## Setting the volume per atom of SrTiO3 (cubic perovskite) through adjustment of the share of Ti replaced by Zr

The question addressed here is which share of Ti replaced by Zr gives SrTiO3 (cubic perovskite) a volume per atom of 12.2 Å³, to within 0.1 Å³. Runs are carried out with PBE in Quantum ESPRESSO. Only the settings 0, 25, 50, 75 and 100 % are available for these runs.

A first calculation at 100 % returns 14.5 Å³. The first run was made at one end of the range of settings, and its value came out too high. Only settings on one side of it therefore remain, so 50 % was run next, giving 13.4 Å³.

The step helped but fell short, and so 25 %, beyond it, is tried next. It gives 12.8 Å³. Continuing in the same direction, since the last step did not go far enough, a run at 0 % gives 12.2 Å³. The target is reached to within tolerance, and the search ends.